## Searching among crystals of space group R3m for a given band gap

The problem is to find which of 15 crystals of space group R3m has a band gap of 2.115 eV, within 0.200 eV. The band gap is calculated with G0W0@PBE in VASP 6.6.1, for one candidate at a time. All structures entered the calculations in the form obtained from an earlier relaxation with PBEsol.

Each candidate's mean atomic mass is known already, and the table below lists it.

| candidate | mean atomic mass (u) |
|---|---|
| AlBAs2 | 47 |
| ScGaO3 | 33 |
| B2SbAs | 55 |
| MgSiN2 | 20 |
| RbBrO3 | 43 |
| CsGeBr3 | 89 |
| ZnSiN2 | 30 |
| AgNO3 | 34 |
| Zn2TeSe | 84 |
| Si3Sn | 51 |
| Ga2In2AsP3 | 67 |
| LiAlSe2 | 48 |
| KHO | 19 |
| InAlSb2 | 96 |
| TiCdAsP | 67 |

Earlier results for crystals of space group R3m show that those with a higher mean atomic mass mostly have a smaller band gap. This guides the choice of the next candidate. For InAlSb2, the first candidate, the band gap is found to be 1.073 eV. This is too low, so a crystal with a lower mean atomic mass is taken next: Zn2TeSe, with a mean atomic mass of 84 u. It gives 1.452 eV. The result falls short of the target. We therefore turn to Ga2In2AsP3, whose mean atomic mass is lower at 67 u, and obtain 0.864 eV. Contrary to the guide, the value for Ga2In2AsP3 departs from the target. The mean atomic mass does not account for everything, and the search is continued. Since the value is too low, the next candidate should have a lower mean atomic mass. We choose Si3Sn (51 u), which gives 0.605 eV. The result for Si3Sn has moved away from the target, contrary to the rule of thumb. Evidently the mean atomic mass is not all that determines the outcome. The search continues. As the result is too low, we proceed to ZnSiN2, whose mean atomic mass of 30 u is lower. The calculation gives 1.990 eV. This crystal is therefore the one sought, and the search ends here.